# Setting the lattice parameter c of Zn5Se2S3 (R3m) through the pressure

Take Zn5Se2S3 (R3m). We change its pressure until the lattice parameter c is 46.579 Å, within 0.020 Å. The calculations are PBEsol+D3(BJ), done in SIESTA. Nothing between the listed points is computed. The available settings are 0, 1, 2 and 3 GPa.

The search begins at 0 GPa, which gives 46.865 Å.

The value came out too high. What we know is that pressure usually shortens the lattice parameters. So 2 GPa is the sensible next step. It gives 46.587 Å. This is close enough to 46.579 Å. We are done, after two runs.